### Determination of the strain along [111] under uniaxial stress that gave KCl (CsCl type) the wanted volume per atom

Calculations with PBEsol in Quantum ESPRESSO were run to find the strain along [111] under uniaxial stress that brought the volume per atom of KCl (CsCl type) to 25.898 Å³ within 0.020 Å³. No runs could be made outside the settings -2, -1, 0, +1 and +2 %.

The first run, at +1 %, gave 25.927 Å³.

It was known that stretching a crystal usually gives it more volume. As the current value was too high, the search moved to −1 %, which gave 25.772 Å³.

A run at 0 %, between −1 % and +1 %, was made next because the target lay between their results. It gave 25.851 Å³.

No setting met the tolerance. The target of 25.898 Å³ lay between the results for the neighbouring settings 0 % and +1 %, but neither result was close enough. The closest was +1 %, with 25.927 Å³. Linear interpolation between the two put the target at about +0.6 %.